This entry looks for the pressure at which ZrTi2Pb3O9 (Cmm2) has a band gap of 2.223 eV, within 0.005 eV. The runs use PBE in the unnamed code. Only 0, 2.5, 5 and 7.5 GPa can be used as settings.

First run: 2.154 eV at 5 GPa. This falls short of the target. To learn which way the value moves, the next run is at 2.5 GPa. The result is 2.174 eV. Still short of the target, though the last step helped. The search goes on to 0 GPa. There the value is 2.224 eV. That is within the allowed distance from 2.223 eV. The search is complete. Interpolation between the runs puts an exact value of 2.223 eV at about 0.05 GPa.